Finding the crystal among crystals of three elements with the wanted longitudinal speed of sound

Among 13 crystals of three elements, we are looking for a longitudinal speed of sound of 7.039 km/s, within 0.100 km/s, calculating one candidate after another with MACE-MPA-0 in MACE. For guidance we have the mean atomic mass of all candidates, as follows:

| candidate | mean atomic mass (u) |
|---|---|
| ZrSnS4 (Imma) | 56 |
| CoNi3B2 (Fmm2) | 43 |
| TiNbCo6 (P-6m2) | 62 |
| VCoAs2 (Pmn2_1) | 65 |
| LaMg2Ge2 (P-3m1) | 67 |
| Ga3In5N8 (P-4) | 56 |
| BaAgBi (P6_3/mmc) | 151 |
| SrMgO4 (P2_1/c) | 29 |
| HfTaO4 (P2_1/c) | 71 |
| CuAgPt2 (P4/mmm) | 140 |
| Fe4Co3Ni (Cmmm) | 57 |
| NbAlO4 (Cmmm) | 31 |
| Y2C3N6 (C2/m) | 27 |

Previous calculations on crystals of three elements show a pattern: where the mean atomic mass is higher, the longitudinal speed of sound is mostly lower. This steers our choice.

We began with SrMgO4, whose longitudinal speed of sound comes out at 6.196 km/s. Since we fell short, the next candidate is Y2C3N6, whose mean atomic mass is lower at 27 u. It comes out at 6.982 km/s. That matches the target of 7.039 km/s, so this crystal is our answer and the search is done.